Search over biaxial strain in the (100) plane for a set mean nearest-neighbour distance of Si3Ge (P-4m2)

Search for the biaxial strain in the (100) plane that brings the mean nearest-neighbour distance of Si3Ge (P-4m2) to 2.400 Å, within 0.004 Å, using PBE calculations in VASP. Calculations are limited to the settings -3, -1.5, 0, +1.5 and +3 %.

First run at 0 %: 2.386 Å. The result is too low, and stretching a crystal usually moves its atoms apart. Moved to +3 % accordingly, which gives 2.415 Å. A straight line through the last two runs reaches the target at about +1.4 %. Nearest available setting is +1.5 %, which gives 2.400 Å. That meets the target of 2.400 Å within tolerance. No further runs needed.